At which share of Se replaced by S does the lattice parameter a of NbSe2 (R3m) come to 5.782 Å, within 0.010 Å? We determine this with PBE+D3(BJ) in VASP 6.6.1. The available settings are 0, 16.7, 66.7, 83.3 and 100 %, and no others.

A first calculation at 83.3 % gives 5.750 Å.
To find the direction from a value that is too low, we add a run at 100 %, which yields 5.718 Å.
A straight line through the last two runs reaches the target at about 67 %. The nearest available setting is 66.7 %, and it gives 5.784 Å.
With this value inside the tolerance, no further run is needed.